Among 12 crystals of space group Amm2 that contain nickel, one with a mean nearest-neighbour distance of 2.6616 Å, within 0.0300 Å, is sought. Candidates are calculated one at a time with PBEsol in VASP. The candidates, with their known mean atomic mass:

| candidate | mean atomic mass (u) |
|---|---|
| Zr2HfAl3Ni3 | 68.7 |
| TiNbAl3NiRu4 | 68.5 |
| FeCo2NiB4 | 34.5 |
| VNi2Pd3Si3 | 63.5 |
| Zn3GaNi3Pb | 81.1 |
| FeCoNi6B4 | 42.5 |
| Al3NiPtMo | 71.8 |
| La2NiPdSi4 | 69.4 |
| Ni3Ag3Sn2 | 92.1 |
| MnFe3Ni2Pt2 | 91.3 |
| CoNiB2 | 34.8 |
| Zr3Ti3Al2Ni | 58.9 |

Among crystals of space group Amm2 that contain nickel, those with a higher mean atomic mass have mostly had a larger mean nearest-neighbour distance in earlier results, and the choice of candidates follows this.

The search starts with MnFe3Ni2Pt2, whose mean nearest-neighbour distance comes out as 2.5383 Å. Too low, hence a higher mean atomic mass. Ni3Ag3Sn2, at 92.1 u, gives 2.6593 Å. This crystal meets the target 2.6616 Å within the tolerance and ends the search after two runs.